### Searching crystals of space group Cmmm for a crystal with a wanted volume per atom

We search 11 crystals of space group Cmmm for one with a volume per atom of 15.110 Å³ (to within 0.300 Å³), calculating candidates one by one with PET-OMat-S in UPET. The mean atomic mass is already known for each candidate and is listed below.

```
candidate    mean atomic mass (u)
HfTi                        113.2
NbWMo2                      117.2
Zr3Nb2WN6                    60.6
HfSi3O8                      32.6
TaTeO                       108.2
Mn3Co2PtGe6                  76.1
Ce2GaSb4As                  114.0
MgTa2O6                      53.6
Zr3NbN4                      52.8
ZrTiO4                       33.8
CaAgPt4                     154.7
```

We are guided by a trend from earlier results for crystals of space group Cmmm: a higher mean atomic mass mostly comes with a larger volume per atom.

We start with HfSi3O8, which gives 9.183 Å³. The result is below the target. Next is Mn3Co2PtGe6, with a higher mean atomic mass of 76.1 u, giving 15.250 Å³. With this result the crystal meets the target of 15.110 Å³, and we stop after two runs.